Searching crystals of three elements for a target effective electron mass

The aim is to find, among 10 crystals of three elements, a crystal whose effective electron mass is 1.391 mₑ within 0.040 mₑ. We use PBEsol+U in Quantum ESPRESSO 7.5 and calculate one candidate at a time.

Earlier calculations give the band gap for every candidate, as listed here.

```
candidate  structure  band gap (eV)
TiSiO4         F-43m            4.2
SnSiO4          Cmmm            2.1
FeRuSe4         P2/m            0.6
Mg4ZnSe5        I4/m            1.0
Mg4ZnO5         I4/m            3.6
SnSiO4         F-43m            2.9
LiScO2          R-3m            3.8
Zr3HfO8        P-43m            4.1
HfSiO4          Cmmm            1.8
LiCrO2          R-3m            2.5
```

In earlier results for crystals of three elements, a larger band gap usually came with a larger effective electron mass. The search makes use of this.

First we calculate TiSiO4 and obtain 3.424 mₑ. The result is above the target. Next is HfSiO4, with a smaller band gap of 1.8 eV, which gives 0.525 mₑ. Linear estimation from the last two results points to a band gap of about 2.5 eV. Next is LiCrO2, closest at 2.5 eV, giving 1.413 mₑ. So this is the crystal that matches the target of 1.391 mₑ, and the search ends.